**Picking one crystal from crystals of space group P4/mmm by its volume per atom**

Among 9 crystals of space group P4/mmm, one with a volume per atom of 12.3 Å³, within 0.9 Å³, is sought. Each candidate gets its own PBE calculation in Quantum ESPRESSO 7.5.

The mean atomic mass is already known for every candidate and is listed below.

```
candidate   mean atomic mass (u)
CoCuHg2                      131
La2Y2Bi3Sb                   151
TaGaSn2O6                     58
Mn6SiGe                       54
CsSnBrCl2                     80
KCuF2                         35
Hf2TiPb3O9                    78
Hf3Ti5N8                      55
BaHfAl2O6                     47
```

The choice follows earlier results for crystals of space group P4/mmm: those with a higher mean atomic mass mostly have a larger volume per atom as well.

1. A first calculation for Hf3Ti5N8 gives 10.5 Å³.
2. That is below the target, so the next candidate should have a higher mean atomic mass: TaGaSn2O6, whose mean atomic mass is 58 u. It gives 12.7 Å³.

That matches the target of 12.3 Å³ within the tolerance. Search done after two runs.